The target was a minimum direct gap of 0.906 eV for Si5Ge (Imm2), with a tolerance of 0.006 eV, and the setting to find was the pressure. All runs used LDA in CP2K. The set of settings open to calculation was 0, 2, 4, 6 and 8 GPa, and nothing else.

At 8 GPa, the first result was 0.857 eV. The result from the first run, made at an end setting, was too low. Because no setting existed past that end, the search could only continue in one direction, and 6 GPa gave 0.887 eV.

A linear estimate from the previous two points gave about 4.7 GPa. I ran the nearest available setting, 4 GPa, which gave 0.918 eV. The target of 0.906 eV could not be reached with the available settings. It sat between the results for the adjacent settings 4 GPa and 6 GPa, neither of which was within the tolerance. 4 GPa was the closer one, at 0.918 eV, and linear interpolation suggested about 4.8 GPa.